For Se (Pmma), the density of states near the Fermi level should reach 0.38 states/eV per atom, give or take 0.01 states/eV per atom. The setting varied is the biaxial strain in the (001) plane, and each run uses r2SCAN+D3(BJ) in VASP 6.6.1. Runs are available only at the following settings: -3, -1.5, 0, +1.5 and +3 %.

The first calculation is done at 0 % and comes out at 0.43 states/eV per atom. That is too high. One run does not show which way to go, so a second run follows at −3 %. It gives 0.38 states/eV per atom. The result lies within the tolerance, and the search is finished.